The density of Ti3Co3Si2Ge (P-62m) depends on the pressure, and LDA runs in CP2K are used to find where it reaches 6.644 g/cm³, within 0.020 g/cm³. Calculations can be performed at 0, 3, 6 and 12 GPa only.

The first run, at 12 GPa, gives 6.998 g/cm³. The result is too high, and because pressure raises the density, the search moves to 3 GPa. This run gives 6.737 g/cm³. From the last two runs, a linear estimate places the target at about -0.2 GPa. At 0 GPa, the nearest setting available, the result is 6.642 g/cm³. With 6.642 g/cm³ at 0 GPa, the target of 6.644 g/cm³ is met after three runs.